### Control of the pressure to set the lattice parameter b of HfTi3Si2Ge2 (Pm)

At which pressure does HfTi3Si2Ge2 (Pm) attain a lattice parameter b of 3.665 Å (tolerance 0.002 Å)? This is addressed with PBEsol calculations performed in VASP. Calculations are available only at the following settings: 0, 1.5, 3, 4.5 and 6 GPa.

At 0 GPa, the initial calculation yields 3.698 Å. The current value is too high. Since pressure usually shortens the lattice parameters, the next run uses 1.5 GPa and gives 3.687 Å. The linear estimate is 4.5 GPa. The nearest setting, 4.5 GPa, is calculated next and gives 3.665 Å. The setting 4.5 GPa yields 3.665 Å, which satisfies the target of 3.665 Å. Three runs were needed.